## The density of HfTiV2Si8 (Cm) as a function of biaxial strain in the (001) plane

At which biaxial strain in the (001) plane does the density of HfTiV2Si8 (Cm) come to 5.363 g/cm³, within 0.005 g/cm³? We answer this with calculations using MACE-MPA-0 in MACE 0.3.16. Only the settings -0.5, 0, +0.5 and +1 % were available for the calculations.

The search begins at 0 %, with a result of 5.430 g/cm³. The value so far is too high. Since stretching a crystal usually lowers its density, the next setting should lie on the side that corrects this, so we try +0.5 %, which gives 5.397 g/cm³.

A straight line through the last two runs reaches the target at about +1.02 %. The nearest available setting is +1 %, which gives 5.363 g/cm³. Since the result now agrees with the target within the tolerance, no further runs are needed.